## Matching a desired mean nearest-neighbour distance among crystals that contain gallium

Calculations with PBEsol+D3(BJ) in GPAW, one candidate at a time, are used to find which of 13 crystals that contain gallium has a mean nearest-neighbour distance of 2.334 Å, allowing 0.020 Å.

Each candidate comes with a known mean atomic mass, collected in the table below.

| candidate | mean atomic mass (u) |
|---|---|
| Al2GaN3 (Cmc2_1) | 28 |
| AlGaIn2As3P (Cm) | 73 |
| Ga2Au2TeS3 (C2) | 95 |
| AlGaIn2O6 (R3) | 42 |
| Al5GaN6 (P31m) | 24 |
| GaS (P6_3/mmc) | 51 |
| AlGa2B3P3N3 (P-62m) | 28 |
| GaAlP2 (R3m) | 40 |
| Li2GaAu (F-43m) | 70 |
| GaInN2 (P-4m2) | 53 |
| AlGaSbAs (P3m1) | 73 |
| Ga4AsP3 (P-43m) | 56 |
| AlGaIn2AsP3 (Cm) | 62 |

The choice is guided by a trend seen in earlier results for crystals that contain gallium: those with a higher mean atomic mass mostly have a larger mean nearest-neighbour distance as well.

To start with, AlGaSbAs is calculated and gives 2.492 Å. The value lies above the target. A lower mean atomic mass is needed, and Ga4AsP3, with 56 u, gives 2.370 Å. A straight line through the last two results puts the target at a mean atomic mass of about 51 u. Of the crystals left, GaS comes closest with 51 u, and it gives 2.332 Å. With that, the target of 2.334 Å is met within the tolerance, and the search has found its crystal after three runs.